Screening of crystals that contain gallium for a target minimum direct gap

Using GPAW and PW91, the minimum direct gap of 12 crystals that contain gallium is calculated one candidate at a time until a value of 2.15 eV within 0.09 eV is found. The volume per atom of each candidate is known from earlier calculations and is listed below.

\begin{tabular}{lr}
\hline
candidate & volume per atom (Å³) \\
\hline
Al2GaP3 (Imm2) & 20.986 \\
GaBP2 (P-4m2) & 16.126 \\
ScAlGaN3 (P3m1) & 9.920 \\
AlGa2P3 (P3m1) & 21.118 \\
GaAlN2 (P-4m2) & 11.377 \\
GaN (NiAs type) & 10.065 \\
ScGaN2 (P3m1) & 13.271 \\
GaAlP2 (R3m) & 21.047 \\
AlGa2As3 (P3m1) & 23.760 \\
AlGaSbP (R3m) & 25.122 \\
GaAlAs2 (P-4m2) & 23.696 \\
GaAlN2 (R3m) & 11.394 \\
\hline
\end{tabular}

For crystals that contain gallium, earlier results indicate that the minimum direct gap is mostly smaller where the volume per atom is larger. Candidates are chosen accordingly.

For GaAlN2 (R3m), the first candidate, a minimum direct gap of 2.47 eV is obtained. With the result too high, ScGaN2 is calculated next, as its volume per atom of 13.271 Å³ is larger. The value obtained is 2.18 eV. This is the crystal that was looked for. The search is concluded after two runs.